Tuning the strain normal to the plane of Mn2TeSe (Cm) by biaxial strain in the (010) plane

This search looks for the biaxial strain in the (010) plane that brings the strain normal to the plane of Mn2TeSe (Cm) to 0.9 %. A deviation of up to 0.2 % is accepted. All runs use PBEsol in VASP 6.6.1. The set of possible settings was limited to -2, -1, +1 and +2 %.

The starting point is +2 %. It gives −2.0 %.

The value obtained so far is too low. Since a crystal that is stretched in a plane usually gets thinner across it, the search moves to −1 %. This run gives 1.0 %. The tolerance is met, and the search stops after two runs.